Calculations with PBE in FLEUR MaX-R8.1 are used to determine the biaxial strain in the (001) plane at which the density of states near the Fermi level of Zr2NiPt (Amm2) comes to 0.685 states/eV per atom, within a tolerance of 0.006 states/eV per atom. It should be kept in mind that the geometries come from a prior relaxation with PBEsol. Runs can be made at -1.5, -0.75, 0, +0.75 and +1.5 %, but not at values in between or beyond these.

The first run, at +0.75 %, gives 0.637 states/eV per atom.

So far the value is below the target. To learn which way to go, we make a second run at +1.5 %, and it returns 0.682 states/eV per atom. After two runs, the setting +1.5 % gives 0.682 states/eV per atom, which satisfies the target of 0.685 states/eV per atom.